Using PBEsol in VASP 6.6.1, the density of 9 crystals that contain magnesium is calculated one candidate at a time until one lies within 0.2 g/cm³ of 6.2 g/cm³. For all candidates, the mean atomic mass is known in advance:

\begin{tabular}{lr}
\hline
candidate & mean atomic mass (u) \\
\hline
Mg5In (R32) & 39.39 \\
Mg3CdO4 (Pm) & 31.17 \\
Mg4TeSeS2 (P2/m) & 45.99 \\
MgTiB2O6 (R-3) & 18.98 \\
Mg2TaO3 (P-3m1) & 46.26 \\
LuMgAlO4 (I4mm) & 41.46 \\
Mg2Zn2SiSnO8 (C2/m) & 32.44 \\
Mg4Se3S (Cc) & 45.77 \\
MgPb2Se3 (P-3m1) & 112.60 \\
\hline
\end{tabular}

The choice is guided by earlier results for crystals that contain magnesium, in which a higher mean atomic mass mostly coincides with a higher density.

The search begins with Mg5In. Its density is 2.9 g/cm³. This is too low, so a crystal with a higher mean atomic mass is next: Mg2TaO3, with a mean atomic mass of 46.26 u. It gives 7.9 g/cm³. Joining the last two results by a straight line gives about 43.92 u as the mean atomic mass for the target. Mg4Se3S, with 45.77 u, is nearest among those left and gives 3.0 g/cm³. The result falls short of the target. The next candidate therefore has a higher mean atomic mass: Mg4TeSeS2 (45.99 u), which gives 3.8 g/cm³. For the target of 6.2 g/cm³, the computed values and the search rule place the required mean atomic mass between 45.99 u and 46.26 u. No remaining candidate has mean atomic mass in this range, so the search was stopped after four runs. The nearest value obtained was 7.9 g/cm³, for Mg2TaO3.